### Screening of point defects in crystals that contain selenium for a target change in volume per atom

Which of 9 point defects in crystals that contain selenium has a change in volume per atom of -0.474 %, within 0.100 %, is determined by calculating the change in volume per atom for one candidate at a time with N12 in VASP. The table below lists the distance to the site's neighbours of each candidate, taken from earlier calculations.

| candidate | crystal structure | defect | mean distance to neighbours (Å) |
|---|---|---|---|
| HgSe | zinc blende | In-doped, cell of 32 atoms | 2.63 |
| Cu2ZnSnSe4 | I-4 | Mn-doped, cell of 32 atoms | 2.37 |
| ScInSe2 | R3m | P-doped, cell of 28 atoms | 2.60 |
| Cu2HgSnSe4 | I-42m | In-doped, cell of 40 atoms | 2.59 |
| InAgSe2 | R-3m | Hg-doped, cell of 28 atoms | 2.86 |
| ZnCd5Se2S4 | Cm | Cl-doped, cell of 24 atoms | 2.75 |
| Cu2GeSe2S | Cmc2_1 | N-doped, cell of 36 atoms | 1.95 |
| MgZnSe2 | Cm | Ni-doped, +0.8% biaxial strain in the (10-10) plane, cell of 32 atoms | 2.40 |
| Ga2CuAsSe2 | I-4m2 | Ge-doped, cell of 54 atoms | 2.39 |

For point defects in crystals that contain selenium, earlier results indicate that the change in volume per atom is mostly larger where the distance to the site's neighbours is larger. Candidates are chosen accordingly.

The change in volume per atom of Mn-doped Cu2ZnSnSe4, taken first, comes out as -2.401 %.

A larger distance to the site's neighbours is sought because the last value is too low. The candidate In-doped HgSe (2.63 Å) is taken and gives 0.800 %.

A linear estimate from the last two results places the target at a distance to the site's neighbours near 2.53 Å. The closest remaining candidate is In-doped Cu2HgSnSe4, at 2.59 Å, which yields -0.193 %.

With the result too high, Ni-doped MgZnSe2 is calculated next, as its distance to the site's neighbours of 2.40 Å is smaller. The value obtained is -0.457 %.

The result for Ni-doped MgZnSe2, -0.457 %, meets the target.